Goal: find the biaxial strain in the (001) plane at which GaInP2 (P-4m2) has a band gap of 0.85 eV, within 0.01 eV. We use LDA calculations in SIESTA. The data set covers -2, -1, 0, +1 and +2 % and no other settings.

At +1 %, the first run gives 0.91 eV. Too high. A single run gives no direction, so we try 0 %. The result is 0.95 eV. By a straight line through the last two points, the target lies at about +2.5 %. Nearest setting: +2 %. Result: 0.85 eV. This is within the tolerance. The search ends here.

Below is the full list of runs, in the order they were made.

```
strain (%)  band gap (eV)
1                    0.91
0                    0.95
2                    0.85
```